## A screen of films that contain zinc by work function

We looked among 13 films that contain zinc for one whose work function came to 4.51 eV, within 0.04 eV, calculating one candidate after another with PBEsol in VASP.

Previous calculations supplied the starting point, namely the mean nearest-neighbour distance of each candidate, listed here.

| candidate | crystal structure | film | mean nearest-neighbour distance (Å) |
|---|---|---|---|
| ZnNiSn2(11-20) | P-3m1 | 8.3 Å | 2.5312 |
| TiZn3(111) | Cu3Au type | 11.1 Å | 2.6785 |
| ZnCoTe2(10-10) | P-3m1 | 14.5 Å | 2.5839 |
| ZnCu6(11-20) | R-3m | 6.4 Å | 2.4555 |
| Ti2Zn(001) | I4/mmm | 10.7 Å | 2.7009 |
| ZrHfZn(110) | I4mm | 4.5 Å | 2.8195 |
| Zn2Al3(010) | Immm | 7.1 Å | 2.7462 |
| NaLaZn2Ag2(010) | Cm | 9.3 Å | 2.7441 |
| ZnAlPd4(100) | Pmn2_1 | 6.1 Å | 2.5152 |
| ZnAlNiSn(10-10) | – | 7 Å, Al at the surface | 2.4437 |
| Sc2ZnPt(110) | – | 9 Å, Sc at the surface | 2.7074 |
| Mg3ZnSe4(11-20) | R-3m | 5.7 Å | 2.5953 |
| ZnFeNi2(110) | Pmmm | 4.1 Å | 2.3565 |

Previous calculations on films that contain zinc had shown a tendency for the work function to be smaller when the mean nearest-neighbour distance was larger. That tendency guided which candidate came next. First came ZnFeNi2(110), and its work function turned out to be 4.79 eV. The value was too high, pointing to a larger mean nearest-neighbour distance. The next candidate, ZnCu6(11-20) with 2.4555 Å, gave 4.50 eV. This crystal met the target, and the search ended there.